The volume per atom of Sn2SeS (Pmm2) is to be brought to 25.694 Å³, within 0.020 Å³, by varying the strain along [010] under uniaxial stress. Each run is an r2SCAN+rVV10 calculation in VASP 6.6.1. The accessible settings are limited to -1.5, -1, -0.5 and 0 %.

At -1.5 % the first run gives 25.462 Å³. The result so far is too low. As stretching a crystal usually gives it more volume, the search moves to -0.5 %, which yields 25.683 Å³. The result is close enough to 25.694 Å³, and the search is complete after two runs.